Which of 14 crystals that contain hafnium has a mean nearest-neighbour distance of 2.67 Å, within 0.03 Å? The mean nearest-neighbour distance is calculated for one candidate at a time, with PET-MAD-S 1.6+D3(BJ) in UPET 0.3.1. The table below gives the known mean atomic mass of every candidate.

```
candidate,mean atomic mass (u)
HfSi4GeN8 (F-43m),33.97
HfTiCl8 (P2),51.00
HfSi4GeN8 (Pm),33.97
ZrHf2Se3S3 (P3m1),86.81
Hf3GeO8 (C2/m),61.34
Hf3Se2S4 (P-3m1),91.29
Hf3TiO8 (P-4m2),59.28
Zr2HfTiO8 (Immm),44.73
ZrHfSn2S8 (C2/m),63.63
HfTiN2Cl2 (P2_1/m),54.21
Zr3HfO8 (Pmm2),48.35
Ba2Hf2N3F3 (P-4m2),73.07
ZrHf2Se6 (C2/m),102.45
Hf2TiSi3C6 (Cm),46.76
```

For crystals that contain hafnium, earlier results link a higher mean atomic mass with a larger mean nearest-neighbour distance in most cases. The choice of the next candidate followed this rule. Hf3TiO8 is calculated first. Its mean nearest-neighbour distance comes out as 2.01 Å. The result is below the target. So the next candidate has a higher mean atomic mass: ZrHf2Se6, at 102.45 u. It gives 2.66 Å. The crystal meets the condition. The search took two runs.